Searching crystals that contain tellurium for a target band gap

The aim is a band gap of 3.6 eV (within 0.1 eV) among 10 crystals that contain tellurium. HSE06 calculations in the unnamed plane-wave code treat one candidate at a time. All structures had previously been relaxed at the r2SCAN level.

Known values of mean atomic mass for all candidates are given in the following table.

| candidate | structure | mean atomic mass (u) |
|---|---|---|
| InMo3Te3 | P6_3/m | 112.2 |
| Ca2MgTe3 | Cc | 81.2 |
| Ag2SiTe3 | Cmc2_1 | 104.4 |
| ZnAu2SnTe4 | I-42m | 136.1 |
| Cd2TeSe | I-42d | 107.8 |
| HgPbTeSe | Pmm2 | 153.6 |
| Zn5CdTe6 | P31m | 100.4 |
| CdCu2SiTe3Se | Cm | 91.2 |
| ZnTe | P6_422 | 96.5 |
| HfSnTe4 | Imma | 134.6 |

Guided by earlier results for crystals that contain tellurium, in which a higher mean atomic mass mostly accompanies a smaller band gap, the search picks candidates accordingly.

1. Starting with CdCu2SiTe3Se yields 1.2 eV.
2. Since the value is too low, Ca2MgTe3 is tried next, having a lower mean atomic mass of 81.2 u. It yields 3.6 eV.

The result matches the target of 3.6 eV, so this crystal is the one sought.